We sought the pressure at which the lattice parameter c of GeSb2Te2Se2 (Imm2) reaches 11.6044 Å, within 0.0100 Å, using PBEsol calculations in VASP. Runs can be carried out only at 0, 0.5, 1 and 2 GPa, with no intermediate settings.

Starting at 0 GPa, we obtain 11.6799 Å. So far the value is too high. It is known that pressure usually shortens the lattice parameters, and the search therefore continues with 1 GPa, for which we obtain 11.5487 Å. The linear estimate based on the last two runs is about 0.58 GPa, and the closest setting that can be used, 0.5 GPa, gives 11.6110 Å. The value is within the tolerance, which ends the search.

Each of the runs mentioned above appears in the table below, which preserves the order of execution.

| pressure (GPa) | c (Å) |
|---|---|
| 0 | 11.6799 |
| 1 | 11.5487 |
| 0.5 | 11.6110 |